Finding a crystal with a chosen density among crystals that contain silicon

Among 13 crystals that contain silicon, one with a density of 4.75 g/cm³ is wanted, to within 0.20 g/cm³. The density is obtained for each candidate in turn with PBE, using the unnamed code. Each candidate is listed below together with its mean atomic mass, which is already known.

| candidate | mean atomic mass (u) |
|---|---|
| CoSi (WC type) | 44 |
| BaGaSiCl (P-6m2) | 68 |
| V3Si2 (P-3m1) | 42 |
| CuSi3B (P4/mmm) | 32 |
| SrSiSn (P4/nmm) | 78 |
| SiGeTe2S2 (P6/mmm) | 70 |
| LiSiS3 (P6_3/mmc) | 26 |
| Si3Bi (Im-3m) | 73 |
| ZrSi2 (cubic Laves) | 49 |
| Ta2Si2O (P6/mmm) | 87 |
| ZrSi6 (P6/mmm) | 37 |
| NbSi (CsCl type) | 60 |
| W3Si2 (Pm-3m) | 122 |

The choice is guided by earlier results for crystals that contain silicon: within that group, those with a higher mean atomic mass mostly show a higher density.

First, CuSi3B is calculated, giving a density of 4.05 g/cm³. This is too low, so the next candidate has a higher mean atomic mass: V3Si2, with 42 u. It gives 4.66 g/cm³. This crystal matches the target within the tolerance and is the one sought.